### Finding the strain along [110] under uniaxial stress at which ZrNbN2 (P4/mmm) reaches a set density

For ZrNbN2 (P4/mmm), the density depends on the strain along [110] under uniaxial stress. Runs with r2SCAN in the unnamed plane-wave code find the strain along [110] under uniaxial stress that gives 7.79 g/cm³, within 0.01 g/cm³. The available settings are -3, -2, -1 and 0 %. No other setting can be run.

Run 1 is at 0 %. It gives 7.74 g/cm³.

The value is too low. We know that stretching a crystal usually lowers its density. So we move to −1 %. The result is 7.79 g/cm³.

This is close enough. The search stops.